### The biaxial strain in the (0001) plane at which Ga4SeS3 (P3m1) reaches the volume per atom I was after

For Ga4SeS3 (P3m1), I searched for the biaxial strain in the (0001) plane that sets its volume per atom to 22.657 Å³, within 0.020 Å³, using r2SCAN+D3(BJ) in GPAW 26.7.0. The settings available to me were limited to 0, +0.5, +1 and +1.5 %.

The first calculation, at +1.5 %, comes out at 22.819 Å³. So far the value was too high. It is well established that stretching a crystal usually gives it more volume, so the next setting to try was +0.5 %, and it gave 22.496 Å³. Fitting a straight line to the last two runs points to about +1.00 %. The nearest setting, +1 %, gives 22.660 Å³. This is within the tolerance, so the search is over.